Using Quantum ESPRESSO 7.5 with PBEsol, candidates from 12 films with (11-20) faces are calculated one by one until one has an electron affinity of 2.6 eV within 0.1 eV. From earlier calculations, each candidate has a known band gap:

```
candidate        crystal structure                    film  band gap (eV)
Ge3C(11-20)                    R3m                   3.6 Å            0.5
Y2ScBiN4(11-20)                  –  8 Å, Bi at the surface            1.3
In5As4P(11-20)                 R3m                   4.3 Å            1.5
Ca2BrCl3(11-20)              P-6m2                   4.7 Å            4.7
Zn4HgS5(11-20)                 R3m                   7.7 Å            1.8
Li2BrCl(11-20)                   –  8 Å, Cl at the surface            5.3
Zn5Se2S3(11-20)                R3m                   3.9 Å            2.8
MgZnNF(11-20)                P-6m2                   3.5 Å            2.4
Si2Ge(11-20)                 P-3m1         5.8 Å, H-capped            1.4
InAuTe2(11-20)                 R3m                   9.1 Å            0.7
MgGeN2(11-20)                  R3m                   9.6 Å            0.8
MgO(11-20)                wurtzite                   9.9 Å            3.1
```

The choice is guided by earlier results for films with (11-20) faces: where the band gap is larger, the electron affinity is mostly smaller.

First up: Ge3C(11-20), with an electron affinity of 4.2 eV. That is too high, so a crystal with a larger band gap is next: MgO(11-20), whose band gap is 3.1 eV. It gives 2.6 eV. That matches the target of 2.6 eV, so this is the crystal the search was looking for. Total: two runs.